A search over crystals that contain antimony for a target maximum zone-centre phonon frequency without LO shift

The goal is a maximum zone-centre phonon frequency without LO shift of 713.91 cm⁻¹, within 20.00 cm⁻¹. The candidates are 11 crystals that contain antimony. We compute them one by one using SevenNet-l3i5 in SevenNet 0.13.0. Here is the mean nearest-neighbour distance of each candidate. We know these from earlier calculations.

```
candidate      structure  mean nearest-neighbour distance (Å)
GaIn2Sb3            P3m1                                 2.79
Na2Pb6BiSbO12        R-3                                 2.21
AlInSbN              R3m                                 2.17
GeSb2S4            I-4m2                                 2.72
K3SbO3             I-43m                                 2.29
Al2In2Sb3As         Pmm2                                 2.67
AlGa4Sb2As3           Cm                                 2.53
Li6SbAsO8             P2                                 1.96
GaSbTe3               Cc                                 2.70
In4Sb3As           P-4m2                                 2.81
NaNbSb2O6           P4mm                                 2.07
```

Here is a rule of thumb for crystals that contain antimony. When the mean nearest-neighbour distance is larger, the maximum zone-centre phonon frequency without LO shift is mostly lower. Earlier results support this, and we use it to choose.

The first candidate is In4Sb3As. Its maximum zone-centre phonon frequency without LO shift comes out at 189.50 cm⁻¹. Too low. We move to AlInSbN, whose mean nearest-neighbour distance is smaller at 2.17 Å. That gives 600.73 cm⁻¹. Use the last two results for a linear estimate. It gives a mean nearest-neighbour distance near 1.99 Å. The best match left is Li6SbAsO8, at 1.96 Å, which gives 702.48 cm⁻¹. That result falls inside the tolerance. The search ends here with this crystal, after three runs.